Na2CO3 (C2/m): the biaxial strain in the (010) plane required for a given minimum direct gap

It was to be found at which biaxial strain in the (010) plane the minimum direct gap of Na2CO3 (C2/m) comes to 3.838 eV, within 0.010 eV. For this, calculations were run with PBE in SIESTA. Runs can only be carried out at the following settings: 0, +1, +2 and +3 %.

At +2 %, the first run gave 3.757 eV.

Too low a value was obtained, and one run does not show which way to go. A second run at 0 % gave 3.928 eV.

A straight line through the last two results gives about +1.1 % for the target. The nearest available setting is +1 %, which gave 3.842 eV.

With this result the target of 3.838 eV is reached within the tolerance, and the search was ended after three runs.